# Searching films with (10-10) faces for a given surface energy

The question here is which of 12 films with (10-10) faces has a surface energy of 0.673 J/m², within 0.070 J/m². We calculate the surface energy one candidate at a time with PET-MAD-S 1.6 in UPET.

The table below lists the mean nearest-neighbour distance for each candidate, taken from earlier calculations.

| candidate | crystal structure | film | mean nearest-neighbour distance (Å) |
|---|---|---|---|
| Ga2InN3(10-10) | P-3m1 | 10.7 Å | 1.942 |
| Al5InN6(10-10) | P31m | 9.6 Å | 1.859 |
| HfGaNi(10-10) | P-62m | 17.6 Å | 2.534 |
| YAlPd(10-10) | P-62m | 12.4 Å | 2.731 |
| NiSb(10-10) | NiAs type | 10.2 Å | 2.531 |
| W2MoN3(10-10) | P-62m | 8.6 Å | 2.113 |
| Pb3Te2S(10-10) | P-3m1 | 11.7 Å | 2.981 |
| Mg5Au(10-10) | R32 | 7.7 Å | 2.778 |
| ZrHf5N6(10-10) | P-62m | 14.2 Å | 2.207 |
| Co2NiSi6(10-10) | P-3m1 | 9.8 Å | 2.273 |
| ZrCdN2(10-10) | R-3m | 5.7 Å | 2.033 |
| ZnS(10-10) | wurtzite | 9.8 Å | 2.274 |

Among films with (10-10) faces, earlier results show that a larger mean nearest-neighbour distance mostly comes with a lower surface energy. This guides which candidate we try next. Starting with ZrHf5N6(10-10), the surface energy is 2.796 J/m². The result exceeds the target. The next choice, Pb3Te2S(10-10), has a larger mean nearest-neighbour distance of 2.981 Å and gives 0.368 J/m². Linearly, the last two results point to a mean nearest-neighbour distance near 2.884 Å. The closest candidate still open is Mg5Au(10-10) at 2.778 Å, which gives 0.706 J/m². This is the crystal we were looking for, so the search ends here.